Crystals of space group P4/mmm that contain tin: search for a crystal with the required elastic constant C44

The objective was an elastic constant C44 of 38.14 GPa, within 2.00 GPa, from one of 10 crystals of space group P4/mmm that contain tin. Candidates were calculated one after another in SevenNet with SevenNet-l3i5. Previously calculated formation energies of the candidates are listed below.

```
candidate  formation energy (eV/atom)
GeSnTe2                       -0.1690
ZrTiSn2O6                     -2.2085
GeSnS2                        -0.2845
BaHf2SnO6                     -2.8994
TiGe2SnO6                     -1.4374
Ca2ZrSnO6                     -2.5804
GeSnSe2                       -0.3050
Ca6GeSnO2                     -1.5985
Cu6AuSn                        0.0078
Y6SnPb                        -0.3537
```

Among crystals of space group P4/mmm that contain tin, earlier data showed formation energy and elastic constant C44 mostly moving in opposite directions: a higher formation energy usually meant a lower elastic constant C44. Candidates were picked accordingly.

A first calculation for BaHf2SnO6 returned 58.83 GPa. With the result too high, the search moved to a higher formation energy: Ca6GeSnO2 (-1.5985 eV/atom), which gave 36.51 GPa. This crystal satisfied the criterion, and the search was closed.